The question is which of 11 crystals that contain nickel has a density of 10.20 g/cm³, within 0.20 g/cm³. The density is calculated with PBEsol in VASP, one candidate at a time.

For all candidates, the mean atomic mass is known beforehand:

```
candidate	structure	mean atomic mass (u)
Co4NiGe10	I4/mmm	68
Ni2Rh7	P-31m	93
Fe13Ni3	P4/mmm	56
Ni2PtIrSi3Ge	Pm	83
NiRu3	Cu3Au type	90
FeNi3	R-3m	58
NiPd2IrGe2	P-6m2	102
Mn2ZnNi4Ge	C2/m	60
CoNiIrSi6	I4mm	53
TiNi3	P6_3/mmc	56
NiCu4Ag3	Pmm2	80
```

For crystals that contain nickel, earlier results suggest that a higher mean atomic mass usually comes with a higher density, so the choice follows that trend.

For NiPd2IrGe2, the first candidate, the calculation gives 12.15 g/cm³.

With the last result too high, Ni2PtIrSi3Ge follows (mean atomic mass 83 u, which is lower), and it gives 10.20 g/cm³.

This crystal matches 10.20 g/cm³ within tolerance, which ends the search.